To find which of 8 crystals with the zinc-blende structure reaches a shear modulus of 34 GPa within 2 GPa, the shear modulus is calculated for one candidate after another with PBEsol in Quantum ESPRESSO. The table lists the volume per atom of every candidate, taken from earlier calculations.

| candidate | volume per atom (Å³) |
|---|---|
| AgBr | 28.951 |
| AlAs | 22.832 |
| AgCl | 25.516 |
| AlP | 20.430 |
| MgTe | 33.375 |
| AlN | 10.477 |
| AlSb | 29.154 |
| NiN | 9.700 |

In earlier results for crystals with the zinc-blende structure, the shear modulus is mostly lower when the volume per atom is larger. This is used to choose the next candidate.

Run 1 is AgCl. Its shear modulus is 2 GPa.

The result falls short of the target. Next is a crystal with a smaller volume per atom, AlP (20.430 Å³), which gives 46 GPa.

From the last two points, a linear estimate points to a volume per atom of roughly 21.817 Å³. AlAs, with 22.832 Å³, is the nearest candidate left. Its result is 40 GPa.

After three runs, no match was found. The results so far and the rule that guided the search place the wanted volume per atom between 22.832 Å³ and 25.516 Å³, and no untried candidate falls in that range. The closest result was that of AlAs, at 40 GPa.